The aim was to find, among 13 crystals that contain oxygen, one whose volume per atom is 10.4 Å³ to within 0.2 Å³. I used BLYP+D4 in VASP 6.6.1 and calculated one candidate at a time.

For all candidates, the mean atomic mass was known beforehand. It is listed here.

| candidate | mean atomic mass (u) |
|---|---|
| MnO2 (P-3m1) | 29 |
| FeO (WC type) | 36 |
| HfO2 (fluorite) | 70 |
| NiO (rock salt) | 37 |
| SnO2 (rutile) | 50 |
| CuO (C2/c) | 40 |
| ZnO (wurtzite) | 41 |
| HfO2 (rutile) | 70 |
| CdO (rock salt) | 64 |
| BaZrO3 (cubic perovskite) | 55 |
| Al2O3 (P-6m2) | 20 |
| HfO2 (P2_1/c) | 70 |
| Sr3SnO (Pm-3m) | 80 |

Among crystals that contain oxygen, earlier results show that those with a higher mean atomic mass mostly have a larger volume per atom. I used this to guide the choice.

For the first candidate, Al2O3, the volume per atom is 10.1 Å³. That is too low, so I turned next to a crystal with a higher mean atomic mass: MnO2, whose mean atomic mass is 29 u. It gives 10.4 Å³. This crystal is the one I was looking for.